# Search among films with (11-20) faces for a given ionisation energy

The question is which of 10 films with (11-20) faces has an ionisation energy of 5.86 eV, within 0.05 eV. The ionisation energy is calculated with HSE06@PBE in GPAW 26.7.0, one candidate after the other. Before these calculations, all structures had been relaxed with r2SCAN.

The following table gives the known band gap of the candidates. All values are from earlier calculations.

```
candidate         crystal structure   film  band gap (eV)
MgHfIn2O6(11-20)              P-3m1  3.5 Å            3.6
AlBN2(11-20)                    R3m  8.5 Å            3.8
Na2PtC2(11-20)                P-3m1  9.1 Å            0.9
AlGa2AsP2(11-20)               P3m1  5.9 Å            1.1
AlGaSbAs(11-20)                P3m1  8.4 Å            1.6
AlSb(11-20)                wurtzite  4.4 Å            2.1
Ca3SeS2(11-20)                P-6m2  8.0 Å            3.2
Al2CO(11-20)                  P-6m2  8.6 Å            3.3
MgZn2Te3(11-20)                P3m1  6.5 Å            2.6
GaAgO2(11-20)                  R-3m  6.0 Å            2.1
```

Earlier results for films with (11-20) faces show that those with a larger band gap mostly have a higher ionisation energy. This guides the choice.

1. Candidate 1 is AlSb(11-20), with a result of 5.67 eV.
2. Below the target, so we move to a larger band gap. MgZn2Te3(11-20) has 2.6 eV and gives 5.87 eV.

This crystal meets the target of 5.86 eV. The search ends here.